**Finding a crystal with the right maximum zone-centre phonon frequency without LO shift among crystals that contain zirconium**

The question here is which of 10 crystals that contain zirconium has a maximum zone-centre phonon frequency without LO shift of 380.26 cm⁻¹, within 20.00 cm⁻¹. We calculate the maximum zone-centre phonon frequency without LO shift one candidate at a time with PET-MAD-S 1.6+D3(BJ) in UPET. The table below lists the volume per atom for each candidate, taken from earlier calculations.

```
candidate         volume per atom (Å³)
Zr3Si3N8 (R-3m)                  10.79
ZrHfBr8 (P2)                     32.13
SrZrO3 (R3m)                     14.17
ZrSnS4 (P2/m)                    23.00
ZrHfTiS6 (R3)                    21.30
ZrHf2TiO8 (C222)                 13.38
ZrHf3Se3S5 (Pm)                  23.54
ZrPtSe2S2 (Pm)                   22.17
ZrHfSeS3 (Pm)                    23.29
ZrTiS4 (P3m1)                    21.19
```

We can use a trend from earlier results: among crystals that contain zirconium, when the volume per atom goes up, the maximum zone-centre phonon frequency without LO shift mostly goes down. So when the maximum zone-centre phonon frequency without LO shift should be lower, we pick a candidate whose volume per atom is larger.

Starting with Zr3Si3N8, the maximum zone-centre phonon frequency without LO shift is 911.24 cm⁻¹. The result exceeds the target. The next choice, ZrHf3Se3S5, has a larger volume per atom of 23.54 Å³ and gives 318.17 cm⁻¹. From the last two results, a straight line says we need a volume per atom of roughly 22.21 Å³. Among the remaining crystals, ZrPtSe2S2 is nearest with 22.17 Å³. Its result is 350.92 cm⁻¹. A straight line through the two latest results crosses the target at a volume per atom of about 20.94 Å³. So we pick ZrTiS4, with 21.19 Å³, and get 381.52 cm⁻¹. This is the one, so we stop the search here.